Which of 14 crystals of space group P3m1 has a volume per atom of 11.6 Å³, to within 0.6 Å³? We calculate the volume per atom one candidate at a time with SCAN in VASP 6.6.1. We already know the mean atomic mass of all candidates. It is listed here.

```
candidate   mean atomic mass (u)
MgGeN2                      31.2
InB2PN2                     32.6
AlInAs2                     72.9
AlBN2                       16.5
LaScO3                      46.4
ZrHfSO                      79.4
NiAuSnSb                   124.0
AlGa2SbAs2                  73.0
HfTiNbN3                    60.2
Zr2Si3C5                    32.7
Si2Ge5Sn                    67.3
SrAlSiH                     35.9
La2LuYO6                    63.8
Cd3TeSeS                    96.0
```

Among crystals of space group P3m1, a higher mean atomic mass has in earlier results mostly gone with a larger volume per atom, and we use this to pick the next candidate.

1. Our first choice is Si2Ge5Sn, with a result of 23.5 Å³.
2. The result is above the target. Next is AlBN2, with a lower mean atomic mass of 16.5 u, which gives 8.2 Å³.
3. A straight line through the last two points reaches the target at a mean atomic mass near 27.8 u. The best match left is MgGeN2, with a mean atomic mass of 31.2 u, which gives 11.9 Å³.

This is the crystal we were after, which ends the search after three runs.